Selection of a crystal with a target density of states near the Fermi level from films that contain titanium

Among 12 films that contain titanium, the one with a density of states near the Fermi level of 0.46 states/eV per atom, within 0.02 states/eV per atom, is sought. The density of states near the Fermi level is calculated with PBEsol in the unnamed code for one candidate at a time. Values of mean nearest-neighbour distance from earlier calculations are given for each candidate in the following table.

| candidate | crystal structure | film | mean nearest-neighbour distance (Å) |
|---|---|---|---|
| Ti2In5(100) | P4/mbm | 14.9 Å | 2.900 |
| Ti3Mo3As2N4(10-10) | – | 7 Å, As at the surface | 2.169 |
| Zr3Ti3SiGe2(10-10) | P-62m | 18.2 Å | 2.646 |
| ZrHfTiN3(11-20) | P3m1 | 6.3 Å | 2.068 |
| Ti3Sn(10-10) | P6_3/mmc | 10.1 Å | 2.816 |
| LaTiAl4(11-20) | P6/mmm | 8.9 Å | 2.731 |
| TiSiGe(100) | C2/c | 10.6 Å | 2.547 |
| Ti2Ta4C3(10-10) | – | 8 Å, Ti at the surface | 2.117 |
| Hf3TiTa2Si4(100) | – | 14 Å, Ti at the surface | 2.546 |
| TiTaC(110) | Imma | 6.5 Å | 2.092 |
| TiMo6(110) | C2/m | 8.6 Å | 2.574 |
| HfTiSiGe(010) | Pm | 16.5 Å | 2.537 |

Among films that contain titanium, earlier results show that the density of states near the Fermi level is mostly higher where the mean nearest-neighbour distance is larger. The candidates are chosen with this in mind.

As the first candidate, Ti3Sn(10-10) is calculated, and its density of states near the Fermi level comes out as 1.44 states/eV per atom. The last result exceeds the target. A candidate with a smaller mean nearest-neighbour distance is therefore calculated: ZrHfTiN3(11-20) (2.068 Å), which yields 0.47 states/eV per atom. This crystal is therefore accepted as the one looked for, and the search is concluded.